Which strain along a shortest lattice vector under uniaxial stress gives MoTe2 (single layer) an electron affinity of 3.864 eV within 0.010 eV? Runs with PBEsol in GPAW answer this. Only the settings 0, +1.2, +2.4 and +4.8 % are available for runs.

First run at 0 % gives 3.738 eV. Since the first run, at an extreme setting, fell short, the remaining candidates all lie on one side. +2.4 % gives 3.858 eV. That matches 3.864 eV within tolerance, and the search stops here, after two runs.